### Strain normal to the plane of Nb3ReSe4S4 (P3m1) as a function of biaxial strain in the (0001) plane

Calculations with r2SCAN+D3(BJ) in VASP were used to determine the biaxial strain in the (0001) plane at which the strain normal to the plane of Nb3ReSe4S4 (P3m1) reaches -0.59 %, within 0.06 %. No settings other than -2, -1, +1 and +2 % were considered in the calculations.

The search is started at -2 %, where 0.55 % is obtained. The next run used -1 %, which gave 0.29 %. This setting was chosen on the side indicated by physics, since a crystal that is stretched in a plane usually gets thinner across it and the preceding value was too high.

A straight line through the last two runs reaches the target at about +2.4 %. The nearest available setting is +2 %, which gives -0.57 %. This value lies within the tolerance, so the search was concluded after three runs.